The share of Se replaced by N at which MgZnSe2 (Cm) reaches a target distance to the site's neighbours

For MgZnSe2 (Cm), we search for the share of Se replaced by N that gives a distance to the site's neighbours of 2.2165 Å within 0.1000 Å. The calculations use PBEsol in VASP. Calculations are possible at 0, 6.25, 12.5 and 25 % and at no intermediate or further settings.

The search begins at 0 %, where the result is 2.5145 Å.

A first result above the target at the outermost setting leaves only one direction open. The search therefore turns to 12.5 % and finds 1.9912 Å.

A straight line through the two latest results crosses the target near 7.1 %. We therefore calculate at 6.25 %, the nearest setting, and get 1.9978 Å.

The search ends without a match. Between 0 % and 6.25 % the results pass 2.2165 Å, but neither is close enough. The best of them is 6.25 %, which gives 1.9978 Å. Interpolating linearly between the two results gives roughly 3.6 % for the target.

All runs discussed above appear below, listed in the order in which they ran.

| share replaced (%) | mean distance to neighbours (Å) |
|---|---|
| 0 | 2.5145 |
| 12.5 | 1.9912 |
| 6.25 | 1.9978 |